## Finding the biaxial strain in the (0001) plane at which MnSe (rock salt) reaches a given band gap

At which biaxial strain in the (0001) plane does the band gap of MnSe (rock salt) come to 0.27 eV, to within 0.02 eV? We answer this question with PBEsol calculations in Quantum ESPRESSO. Calculations are available only at the following settings: -1.5, -0.75, 0, +0.75 and +1.5 %.

The calculation at 0 %, our starting point, gives 0.35 eV. The result lies above the target. To learn in which direction to move, we make a second run at -0.75 % and obtain 0.27 eV. The result therefore meets the target within the tolerance. In total, two runs were needed.